Identifying a crystal with a given formation energy among crystals of space group C2/m

Which of 13 crystals of space group C2/m has a formation energy of -0.66 eV/atom, within 0.07 eV/atom? The formation energy is calculated for one candidate at a time with rev-vdW-DF2 in VASP 6.6.1. The mean atomic mass of each candidate is already known and is listed below.

```
candidate    mean atomic mass (u)
CoNiBr4                     72.87
Ni2BrCl3                    50.61
B2SbN3                      30.90
MgGeO2                      32.23
TaPt2Se6                   116.10
Sb4Te5Se                   120.40
Hg3Bi2S2Cl8                 91.16
ZnHgSe2                    105.98
V2NiO6                      28.51
KGaBr2Cl2                   56.59
MnI2                       102.91
HfWS4                       81.76
Ca2Si2Te3S3                 61.53
```

Earlier results for crystals of space group C2/m show that those with a higher mean atomic mass mostly have a higher formation energy. This tendency guides the choice among the candidates.

The first candidate is MgGeO2, with a formation energy of -1.90 eV/atom.

The value falls short of the target, so we turn to a higher mean atomic mass and calculate ZnHgSe2 (105.98 u), which yields -0.23 eV/atom.

A linear estimate from the last two results places the target near a mean atomic mass of 86.99 u. The closest remaining candidate is Hg3Bi2S2Cl8 (91.16 u), which yields -0.84 eV/atom.

From the last two results, a linear estimate suggests a mean atomic mass of about 95.53 u. We therefore calculate MnI2, whose mean atomic mass of 102.91 u is the closest left, and obtain -0.68 eV/atom.

This crystal is therefore the one that was sought, and the search ends after four runs.